Among 13 crystals that contain cobalt, we seek a basal-plane product of resistivity and mean free path of 4.4 ×10⁻¹⁶ Ω m², allowing a deviation of 0.5 ×10⁻¹⁶ Ω m². Calculations with PBEsol in VASP 6.6.1 proceed one candidate at a time.

Earlier calculations give the volume per atom of each candidate, as the following table lists.

| candidate | structure | volume per atom (Å³) |
|---|---|---|
| FeCo | P4/nmm | 10.798 |
| TaCoNiSi2 | I-4m2 | 12.488 |
| CoRu | P-6m2 | 12.042 |
| Al3CoIr2 | P-3m1 | 12.784 |
| Al3CoNiCu | P3m1 | 11.938 |
| Co2NiPd | P4/mmm | 11.547 |
| CoIr | WC type | 12.472 |
| LaCo2Si2 | I4/mmm | 15.566 |
| Fe2CoNi | I4/mmm | 10.771 |
| TaAlCoPt | P4mm | 13.672 |
| FeCoPt2 | I-4m2 | 13.171 |
| AlCoNiRh | I-4m2 | 11.917 |
| MnFe2Co | P3m1 | 9.914 |

Among crystals that contain cobalt, a larger volume per atom mostly goes with a larger basal-plane product of resistivity and mean free path, as earlier results show. The search uses this relation to choose its candidates. The search starts with Al3CoNiCu. Its basal-plane product of resistivity and mean free path is 11.2 ×10⁻¹⁶ Ω m². We are above the target and move to Fe2CoNi, whose volume per atom of 10.771 Å³ is smaller. This gives 5.5 ×10⁻¹⁶ Ω m². Too high a value calls for a smaller volume per atom. With 9.914 Å³, MnFe2Co fits, and its calculation yields 4.7 ×10⁻¹⁶ Ω m². With this crystal the search reaches its goal. It takes three runs in all.